## Which strain along [001] under uniaxial stress gives PdPtSi2 (Pmc2_1) the required volume per atom

r2SCAN calculations in VASP locate the strain along [001] under uniaxial stress that gives PdPtSi2 (Pmc2_1) a volume per atom of 14.84 Å³, within 0.01 Å³. The setup permits calculations at -2, -1, 0, +1 and +2 % and at no other settings.

Starting at 0 %, the result is 14.95 Å³. The current result is too high, and stretching a crystal usually gives it more volume. The search therefore tries -2 % next and obtains 14.84 Å³. That meets the target of 14.84 Å³ within the tolerance, and the search stops.